Target: band gap of ScAlO3 (R3c) at 4.662 eV ± 0.020 eV. Variable: biaxial strain in the (0001) plane. Method optB86b-vdW, program VASP. Geometry from a prior relaxation with PBEsol. Runs are available only at -1.6, -0.8, 0, +0.8 and +1.6 %.

Start at 0 %. Result: 4.769 eV. To see which way to go from a value that is too high, run at +1.6 %. It gives 4.562 eV. Estimate by straight line: +0.83 %. Next run at +0.8 %: 4.665 eV. The result is close enough to 4.662 eV. Search ends.